Target: a lattice parameter c of 10.83 Å, within 0.01 Å, for ZnSnO2 (Pm). Setting varied: pressure. Method: LDA in CP2K. No setting other than 0, 2, 4 and 6 GPa can be run.

At 6 GPa, the first run yields 10.74 Å. So far the result is too low. Because pressure usually shortens the lattice parameters, the search moves to 4 GPa. The result there is 10.78 Å. A straight line through the last two runs reaches the target at about 1.5 GPa. The nearest available setting, 2 GPa, gives 10.83 Å. The value falls within the tolerance, and no further runs are needed.